The task is to find which of 14 crystals that contain calcium has a mean nearest-neighbour distance of 2.64 Å, within 0.03 Å. The mean nearest-neighbour distance is calculated for one candidate at a time with PET-MAD-S 1.6 in UPET.

The mean atomic mass of each candidate is already known and is listed below.

```
candidate          mean atomic mass (u)
CaMgH4 (P4/mmm)                    11.4
CaPt (P2_13)                      117.6
Na2CaIN (P4/mmm)                   45.4
Ca2PtGe3 (P6/mmm)                  82.2
CaAg4SbP (R3m)                     89.2
BaCaCu2Si2 (Pmm2)                  60.1
CaSi (Cmcm)                        34.1
CaZn2Si2 (Imm2)                    45.4
CaAlSi (P-6m2)                     31.7
Ca4CI4 (I4/mmm)                    75.5
CaLa (P4/nmm)                      89.5
CaCuAs (P4/nmm)                    59.5
Ca2Si3B (R32)                      29.2
Ca3Zr2HfN6 (C2/m)                  47.1
```

In crystals that contain calcium, the mean nearest-neighbour distance is mostly larger when the mean atomic mass is higher, as earlier results show. The search uses this trend to pick candidates.

1. For CaAg4SbP, the first candidate, the result is 2.76 Å.
2. To lower the result, the search moves to a lower mean atomic mass, choosing Ca2PtGe3 (82.2 u). Its result is 2.64 Å.

The search ends with Ca2PtGe3, whose result of 2.64 Å meets the target.